The task is to find which of 9 crystals of space group Pna2_1 has a band gap of 1.517 eV, within 0.070 eV. The band gap is calculated for one candidate at a time with LDA in CP2K. From previous calculations, the following values of the volume per atom are known for the candidates.

```
candidate	volume per atom (Å³)
ZnGeN2	11.0
MgZnO2	11.6
MgSiSb2	29.3
MgSiP2	20.5
MgGeN2	11.5
MgSiAs2	23.0
CdSiN2	11.6
MgSiN2	10.5
MgSnN2	13.6
```

For crystals of space group Pna2_1, previous results indicate that the band gap is mostly smaller when the volume per atom is larger. This is used to order the candidates.

Starting with MgSiP2, the result was 1.856 eV. The result exceeds the target. The next candidate is therefore MgSiAs2, whose volume per atom is larger at 23.0 Å³. Its result was 1.474 eV. The result matches the target of 1.517 eV, so this is the crystal that was looked for. The search took two runs.